We want to know at which thickness of a film with (111) faces the band gap of K2S (antifluorite) comes to 2.253 eV, give or take 0.010 eV. The calculations were done with TPSS in VASP. Before these calculations, the structures had been relaxed with r2SCAN. Keep in mind that we can run it at 4.2, 8.5, 12.7 and 17 Å, and at no other setting.

The first run, at 12.7 Å, gave 2.305 eV.

That is too high, and from one run alone it isn't clear which way to go, so the second run was at 17 Å. It gave 2.327 eV.

That went the wrong way. The next setting was 8.5 Å, on the other side, and it gave 2.253 eV.

This result is close enough to 2.253 eV, so no further runs are needed. The search took three runs in total.

The table below lists every run from the steps above, in the order they were done.

| thickness (Å) | band gap (eV) |
|---|---|
| 12.7 | 2.305 |
| 17 | 2.327 |
| 8.5 | 2.253 |